Using PBEsol in the unnamed code, we look for the biaxial strain in the (001) plane at which the in-plane stress of Sr2CaMgCu4Sb4 (C2/m) comes to -0.533 GPa, with a tolerance of 0.100 GPa. We can only run the calculations at -1, -0.5, +0.5 and +1 %.

The first run, at -1 %, gives -1.051 GPa.

The current value is too low, and more stretching needs more tensile stress. The next setting is therefore -0.5 %. It returns -0.505 GPa.

The search stops here, with two runs in total, because this value matches -0.533 GPa closely enough.